Search over biaxial strain in the (0001) plane for the density of In2Se3 (P-3m1)

Target: a density of 5.980 g/cm³ for In2Se3 (P-3m1), within 0.008 g/cm³. Setting varied: biaxial strain in the (0001) plane. Method: rev-vdW-DF2 in VASP 6.6.1. Values are available at -2.4, -1.6, -0.8 and 0 %. Other settings have no entries.

Run 1 is at 0 %. The result is 5.928 g/cm³.

So far the result is too low. We know that stretching a crystal usually lowers its density. This points to −1.6 %, which gives 6.035 g/cm³.

A straight line through the last two runs reaches the target at about −0.78 %. The nearest available setting is −0.8 %. It gives 5.983 g/cm³.

The target is met within the tolerance. The search ends after three runs.